Lattice parameter a of LaH2F (P6/mmm) as a function of share of H replaced by O

This search seeks the share of H replaced by O at which the lattice parameter a of LaH2F (P6/mmm) equals 4.100 Å within 0.003 Å, computed with SevenNet-l3i5 in SevenNet. Calculations are available only at 0, 4.17, 6.25 and 12.5 %.

A first calculation at 12.5 % yields 4.124 Å.
An end setting was tried first, and its result exceeded the target. Settings on one side are left, so 4.17 % is run next, yielding 4.090 Å.
The last two results, joined by a straight line, meet the target near 6.6 %. At 6.25 %, the closest available setting, the value is 4.099 Å.
This is within tolerance of the target, and no further runs are needed.